At which biaxial strain in the (001) plane does the mean nearest-neighbour distance of Na2TaNbO6 (P4/mmm) come to 2.134 Å, within 0.002 Å? I tried to answer this with PBE calculations in GPAW 26.7.0. I could only run the calculations at -3, -2, -1 and 0 %, so the answer has to come from those settings.

At 0 %, the result is 2.147 Å.

So far the value was too high. It is well established that stretching a crystal usually moves its atoms apart, so the next setting to try was -2 %, and it gave 2.119 Å.

By a straight line through the last two points, the target should lie around -0.9 %. At -1 %, the nearest setting, the result is 2.135 Å.

Since this is within the tolerance, there was no need for another run.

The table below lists every run I have just described, in the order in which I carried them out.

| strain (%) | mean nearest-neighbour distance (Å) |
|---|---|
| 0 | 2.147 |
| -2 | 2.119 |
| -1 | 2.135 |